**Effect of share of In replaced by Ga on the lattice parameter b of In5Sb3P2 (Imm2)**

Goal: find the share of In replaced by Ga at which In5Sb3P2 (Imm2) has a lattice parameter b of 21.0492 Å, within 0.0090 Å. We use PET-MAD-S 1.6 calculations in UPET 0.3.1. Values are available at 0, 20, 60, 80 and 100 %. Other settings have no entries.

We start at 60 %. This gives 21.0712 Å.

The result is above the target. A second run at 80 % shows the direction. It gives 21.0490 Å.

This is close enough to 21.0492 Å. The search is complete.

By interpolation between the runs, the value 21.0492 Å lies at about 79.8 %.